At what biaxial strain in the (0001) plane does the volume per atom of GaNi6Sn (P-6m2) come to 12.2 Å³, within 0.1 Å³? Calculations with SevenNet-l3i5 in SevenNet 0.13.0 provide the answer. Only a fixed set of settings could be run, namely 0, +1.2, +2.4 and +3.6 %.

My first calculation was made at +1.2 % and gave 12.4 Å³.

The last result was too high, and because stretching a crystal usually gives it more volume, the following run used 0 %. It returned 12.2 Å³.

The result meets the target of 12.2 Å³ within the tolerance, which ended the search after two runs.